From a pool of 9 films with (11-20) faces, one candidate at a time is calculated with PBE0@PBE in GPAW, with the goal of finding an ionisation energy of 7.199 eV to within 0.090 eV. All structures had been optimised with PBEsol before the present calculations.

The band gap of each candidate, known from earlier calculations, is listed below.

| candidate | crystal structure | film | band gap (eV) |
|---|---|---|---|
| AlAs(11-20) | wurtzite | 4.0 Å | 3.434 |
| Ba2HF3(11-20) | R3m | 6.6 Å | 4.620 |
| ZnHgSeS(11-20) | R3m | 8.1 Å | 2.817 |
| Zn2SeS(11-20) | R3m | 7.8 Å | 3.978 |
| In2AsP(11-20) | R3m | 6.3 Å | 1.667 |
| Rb4PdPtC4(11-20) | P-3m1 | 5.3 Å | 2.116 |
| MgZnSe2(11-20) | R3m | 4.1 Å | 4.426 |
| Ga2AsP(11-20) | R3m | 5.9 Å | 1.503 |
| LiTaO3(11-20) | R3c | 10.3 Å | 6.051 |

Earlier results for films with (11-20) faces indicate that those with a larger band gap mostly also have a higher ionisation energy, and this trend guides the choice of candidates.

The first candidate, Zn2SeS(11-20), gives an ionisation energy of 6.988 eV. The result is below the target, so MgZnSe2(11-20), with a larger band gap of 4.426 eV, is calculated next and gives 7.179 eV. The target is reproduced within the tolerance, and this crystal is accordingly selected.